A target formation energy among crystals that contain zirconium

PBE calculations in VASP 6.6.1 are run on 10 crystals that contain zirconium, one at a time, until one shows a formation energy of -3.40 eV/atom within 0.10 eV/atom. Each candidate's mean nearest-neighbour distance is already available from earlier calculations, as shown here.

```
candidate,structure,mean nearest-neighbour distance (Å)
Zr2HfTiO8,P-1,2.030
Zr2Hf2C3N,R3m,2.298
ZrRuC,P-62m,2.384
ZrNbSiGe,Pmm2,2.675
SrCaZr2O6,Amm2,2.121
ZrTiGe2,P4/mmm,2.676
ZrHf2C2N,I4mm,2.294
CaZrO3,cubic perovskite,2.240
ZrHf3Al4N8,P-3m1,2.136
NaZr2BiO6,Fm-3m,2.243
```

The choice follows a trend from earlier results for crystals that contain zirconium: where the mean nearest-neighbour distance is larger, the formation energy is mostly higher as well.

For ZrRuC, the first candidate, the calculated formation energy is -0.32 eV/atom. The value is too high. Moving to a smaller mean nearest-neighbour distance, we take Zr2HfTiO8, whose mean nearest-neighbour distance is 2.030 Å, and obtain -3.34 eV/atom. The result meets the target, so this crystal ends the search.